# On the choice of biaxial strain in the (001) plane for a given density of Mn5Fe5Si2B4 (Cm)

Calculations with PBEsol, performed in the unnamed code, are used to determine the biaxial strain in the (001) plane at which the density of Mn5Fe5Si2B4 (Cm) equals 7.40 g/cm³ to within 0.01 g/cm³. Calculations are available only at the following settings: -3, -2, -1 and 0 %.

The first run, at 0 %, gives 7.11 g/cm³. So far the value is too low. It is known that stretching a crystal usually lowers its density. The search therefore moves to -1 %, and the result is 7.21 g/cm³.

Drawing a straight line through the two most recent points, one expects the target at roughly -2.9 %. The run at -3 %, the nearest available setting, gives 7.40 g/cm³. The target of 7.40 g/cm³ is thereby met within the tolerance, and the search stops here.